In this example we search for a value of the strain along [0001] under uniaxial stress. At that value, the density of states near the Fermi level of HfNbO4 (R-3m) should be 0.969 states/eV per atom, give or take 0.006 states/eV per atom. We use PBE in CP2K 2026.2 for every run. The structures used here were not relaxed with the same method. They were relaxed beforehand with r2SCAN. Keep in mind that only a few settings are available. They are 0, +1.2, +2.4 and +3.6 %.

Let us start with +3.6 %. The result is 0.854 states/eV per atom.

A result that is too low at the outermost setting leaves only one direction open. The subsequent run therefore used +2.4 %, for which the value was 0.894 states/eV per atom.

The last two runs define a straight line. That line hits the target near +0.2 %. We run at 0 %, the nearest setting, and obtain 0.968 states/eV per atom.

The result is close enough to the target of 0.969 states/eV per atom. We can stop the search now.